# Choice of the biaxial strain in the (110) plane for a wanted density in BaCaTi2O6 (Fm-3m)

The density of BaCaTi2O6 (Fm-3m) is to be brought to 5.04 g/cm³, within 0.01 g/cm³. The required biaxial strain in the (110) plane is found by runs with PBEsol, done in the unnamed plane-wave code. Calculations can be carried out at 0, +1, +2 and +3 %, and at no other settings.

A first run at 0 % gives 5.13 g/cm³. +2 % is chosen next. The reason is that the current value is too high and stretching a crystal usually lowers its density. The run at +2 % gives 4.99 g/cm³. A straight line through the last two results points to about +1.3 %. The closest available setting, +1 %, gives 5.06 g/cm³. Between +1 % and +2 %, no further settings are available. The target of 5.04 g/cm³ falls between their results, but neither is within the tolerance. The closer value, 5.06 g/cm³, is given by +1 %. By a straight line between the two results, the target would be reached at about +1.3 %.